The target is a density of 4.9 g/cm³, with a tolerance of 0.2 g/cm³. There are 10 crystals of space group P4/mmm to choose from. We calculate them one at a time, with PBE in the unnamed plane-wave code.

Each candidate has a known mean atomic mass. The following table lists them.

```
candidate  mean atomic mass (u)
BeCd2S3                   55.00
NaVP                      34.97
GaIn5P6                   69.14
In3S2                     81.72
Cd3CuO                    83.36
Zr2SeS2                   65.11
BP4                       26.94
Zn3S                      57.05
HgSe3                    109.38
LuBeSi4                   49.39
```

Here is a useful pattern from earlier results. Among crystals of space group P4/mmm, the density is mostly higher when the mean atomic mass is higher. This guides the search.

We start with HgSe3. The calculation gives 8.3 g/cm³. This result is too high. So we pick a crystal with a lower mean atomic mass. We choose Zn3S, whose mean atomic mass is 57.05 u. It gives 5.8 g/cm³. By a straight line through the last two points, the target lies near 38.21 u in mean atomic mass. NaVP (34.97 u) is nearest and gives 2.6 g/cm³. A straight line through the last two results puts the target at a mean atomic mass of about 50.84 u. Of the remaining candidates, LuBeSi4 comes nearest (49.39 u), and it gives 5.0 g/cm³. This is the crystal we were looking for. The search stops here.